The question was which of these 11 crystals of space group P4mm has a density of 4.3 g/cm³, give or take 0.1 g/cm³. I ran the candidates one by one with optB88-vdW in CP2K 2026.2.

Here are the candidates with their known mean atomic masses:

```
candidate  mean atomic mass (u)
PbTiO3                       61
ZnHgSn2O4                    71
TiGeO3                       34
ZnGeS2                       51
TaCo3Ru3W                   106
BaSrTi2O6                    42
YVCu2Si4                     47
YHfCu2Si4                    63
YTaCu2Si4                    64
Cd4TeSe2S                    96
BaTiO3                       47
```

Earlier results help here. For crystals of space group P4mm, those with a higher mean atomic mass mostly show a higher density. So the mean atomic mass guides the search.

I started with TaCo3Ru3W, which gave 13.3 g/cm³. The result was above the target. So I went to a lower mean atomic mass and chose TiGeO3 (34 u). That gave 4.3 g/cm³. This one fits, so I stopped here.